Take NaTaO3 (cubic perovskite). We change its strain along [001] under uniaxial stress until the mean nearest-neighbour distance is 2.134 Å, within 0.002 Å. The calculations are SevenNet-0+D3(BJ), done in SevenNet. There are runs at -3, -1.5, 0, +1.5 and +3 %. Those are the only settings we can use.

We start at +1.5 %. The result is 2.148 Å. The value came out too high. What we know is that stretching a crystal usually moves its atoms apart. So 0 % is the sensible next step. It gives 2.146 Å. The value improved but has not reached the target. So we continue to −1.5 %, which gives 2.133 Å. This meets the target 2.134 Å within the tolerance. No more runs are needed.